For GaN (zinc blende), I look for the share of Ga replaced by B at which the mean nearest-neighbour distance comes to 1.718 Å, within 0.020 Å, using r2SCAN in VASP. Keep in mind that the setup allows 0, 25, 50, 75 and 100 % and nothing else.

The first result, at 0 %, is 1.952 Å. The first run was made at an extreme of the available settings, and the value obtained was too high. Only the settings on one side therefore remain, and 50 % is taken next. It gives 1.708 Å. That is within the tolerance, and the search stops here.